The target is a band gap of 2.288 eV for GeSnO4 (Cmmm), with a tolerance of 0.008 eV. The setting to be varied is the strain along [100] under uniaxial stress. All runs use HSE06@PBE in GPAW 26.7.0. The crystal structures had been relaxed beforehand with PBE. Calculations are available only at the following settings: -0.8, 0, +0.8 and +1.6 %.

The search starts at 0 %, which gives 2.345 eV. The value is above the target. The direction to move is not yet known, so we try +1.6 %. The result is 2.240 eV. On a linear estimate, the target lies at about +0.87 %. The nearest setting we can use is +0.8 %. There the value is 2.290 eV. The target of 2.288 eV is thus met. The search required three runs.